**Protocol: setting the mean nearest-neighbour distance of ZnCdTe2 (R3m) through the pressure**

The question here is which pressure gives ZnCdTe2 (R3m) a mean nearest-neighbour distance of 2.6847 Å, to within 0.0020 Å. Calculations with PBE, run in VASP, are used to answer it. The possible settings for a run are limited to 0, 0.5, 1 and 2 GPa, so the answer has to be found among these values.

The first run, at 0 GPa, gives 2.7262 Å. Because pressure usually brings the atoms closer together, a result that is too high tells us which side to search next. The protocol takes 0.5 GPa and obtains 2.7155 Å. A straight line through the last two runs reaches the target at about 1.94 GPa. The nearest available setting is 2 GPa, which gives 2.6861 Å. The deviation from the target is now within the tolerance. The search therefore ends after three runs.